Biaxial strain in the (0001) plane as a means of setting the density of Al3InAs2P2 (R3m)

The aim is to find the biaxial strain in the (0001) plane that brings the density of Al3InAs2P2 (R3m) to 3.74 g/cm³ with a tolerance of 0.01 g/cm³. Calculations are carried out at the PBEsol level in VASP. No settings other than -2.25, -1.5, -0.75 and 0 % were included in the calculations.

Starting at 0 %, we obtain 3.70 g/cm³.

The result to date is too low. It is established that stretching a crystal usually lowers its density, so the search continues with −1.5 %, for which a value of 3.78 g/cm³ is obtained.

A linear estimate based on the last two runs places the target near −0.75 %. The closest setting available is −0.75 %, which yields 3.74 g/cm³.

The target is reproduced within the tolerance, and the search terminates at this point.